## Worked solution: matching the uniaxial stress of GaN (wurtzite) by choice of strain along [1-100] under uniaxial stress

I search for the strain along [1-100] under uniaxial stress at which the uniaxial stress of GaN (wurtzite) comes to −4.7 GPa, accepting a deviation of 0.7 GPa. Each run is a PBEsol+D3 calculation in SIESTA 5.4.2. For the calculations, I am limited to -2.4, -1.2, +1.2 and +2.4 %.

At −1.2 % I obtain −3.3 GPa.

So far the value is too high. From physics, more stretching needs more tensile stress. I therefore continue with −2.4 %, and the result is −6.8 GPa. No setting meets the tolerance. −2.4 % and −1.2 % are neighbours and bracket the target of −4.7 GPa, yet both miss it. I take −1.2 % as the closest, with −3.3 GPa, and note that linear interpolation puts the target at about −1.7 %.